## Tuning the density of Li2WGeO6 (R-3) by biaxial strain in the (10-10) plane

Calculations with LDA, performed in SIESTA, are used to determine the biaxial strain in the (10-10) plane at which the density of Li2WGeO6 (R-3) equals 6.37 g/cm³ to within 0.02 g/cm³. Calculations are available only at the following settings: 0, +1.2, +2.4 and +3.6 %.

The initial setting is 0 %. This gives 6.48 g/cm³.
The result up to this point is too high. Given that stretching a crystal usually lowers its density, the setting +2.4 % is examined next. It gives 6.27 g/cm³.
A linear estimate from the two latest runs gives approximately +1.3 %. The nearest available setting is +1.2 %, where the result is 6.38 g/cm³.
This is within the tolerance around the target, and no further runs are needed. The search required three runs in total.